At what share of Ba replaced by Sc does the lattice parameter c of BaSi2 (CdI2 type) come to 4.9806 Å, within a tolerance of 0.0100 Å? Calculations with PBEsol in SIESTA 5.4.2 are used to find out. Calculations for this entry are available only at 0, 11.11, 16.67 and 25 %.

Starting at 0 %, the calculation gives 5.2004 Å. Too high at the extreme setting, so the next run moves inward. At 16.67 % the result is 5.0160 Å.

The last step went the right way but not far enough, so the next run is at 25 %, further on, and gives 4.9589 Å. Although 16.67 % and 25 % are adjacent settings whose results enclose the target of 4.9806 Å, neither falls within the tolerance, so the search finds no match. Of the two, 25 % comes closest at 4.9589 Å. A linear interpolation between them suggests the target would be reached near 21.8 %.